To find a work function of 4.62 eV, within 0.06 eV, among 9 films with (110) faces that contain niobium, we evaluate the candidates one at a time with PBE in Quantum ESPRESSO 7.5. Earlier calculations give the mean nearest-neighbour distance of each candidate, as the table below lists.

| candidate | crystal structure | film | mean nearest-neighbour distance (Å) |
|---|---|---|---|
| TiTaNbC3(110) | I4mm | 4.4 Å | 2.146 |
| NbW6(110) | C2/m | 13.2 Å | 2.678 |
| Nb(110) | bcc | 7.0 Å | 2.813 |
| Nb6C5(110) | C2/m | 9.1 Å | 2.092 |
| TaNbV3(110) | – | 8 Å, Nb at the surface | 2.527 |
| TiNbGe4(110) | F222 | 6.6 Å | 2.560 |
| HfNbCN(110) | P4/mmm | 9.0 Å | 2.163 |
| NbN(110) | I4_1md | 4.1 Å | 2.089 |
| NbMnN(110) | I4_1md | 6.0 Å | 1.932 |

The search draws on a trend among films with (110) faces that contain niobium: in earlier results, those with a larger mean nearest-neighbour distance mostly show a larger work function.

1. A calculation for TiTaNbC3(110), the first candidate, yields 3.43 eV.
2. The result falls short of the target. We turn to a crystal with a larger mean nearest-neighbour distance, Nb(110) with 2.813 Å, and obtain 4.60 eV.

With this result, the search has found the crystal it looks for.